For WPCl (single layer), the aim is a film height of 3.322 Å, within 0.006 Å. The question is what biaxial strain in its plane gets there, and PBEsol calculations in VASP answer it. The calculations can only be run at a fixed set of settings: 0, +1, +2 and +4 %.

Starting at 0 %, the calculation gives 3.351 Å. With the first run at a limit of the range and its value too high, the remaining candidates all lie on one side. Trying +1 % next gives 3.322 Å. This lands close enough to the target of 3.322 Å, and the search stops there.